### Searching crystals of space group Pmm2 for a chosen minimum direct gap

Here we have 9 crystals of space group Pmm2. We want one whose minimum direct gap is 0.9 eV, give or take 0.1 eV. The runs use PBEsol in VASP 6.6.1, one candidate at a time.

We already have the volume per atom for all candidates from earlier calculations. They are listed below.

| candidate | volume per atom (Å³) |
|---|---|
| CaTi2SnO6 | 12.89 |
| Zr2CdPbS6 | 25.61 |
| Al7GaN8 | 10.59 |
| Ti2AlTlS6 | 24.00 |
| CaMgAsBr | 31.65 |
| Si11Ge | 20.26 |
| Al4BiSb3 | 29.96 |
| GaAl3N4 | 10.11 |
| ZnBeTeSe | 22.20 |

For crystals of space group Pmm2, earlier results link volume per atom and minimum direct gap. Where the volume per atom is larger, the minimum direct gap is mostly smaller. This helps us pick candidates. We start with ZnBeTeSe. The result is 1.4 eV. The value is above the target. Next comes Zr2CdPbS6, whose volume per atom is larger at 25.61 Å³. The result is 0.7 eV. A linear estimate through the two most recent results gives a volume per atom of about 24.64 Å³. Of the candidates still available, Ti2AlTlS6 lies nearest at 24.00 Å³, and its result is 0.9 eV. It is within the tolerance, so the search ends with this crystal.